We want the biaxial strain in the (0001) plane at which the band gap of Li16Nb2N8O (R-3) reaches 3.404 eV, within 0.005 eV, and we find it with PBE calculations in VASP. The settings we can actually compute are -1.6, -0.8, 0, +0.8 and +1.6 %, and that is the full list.

At 0 %, our first calculation gives 3.455 eV. We need a lower value but can't tell the direction from one run, so we check +1.6 %. It gives 3.404 eV. This one lands close enough to 3.404 eV, inside the tolerance, and the search ends.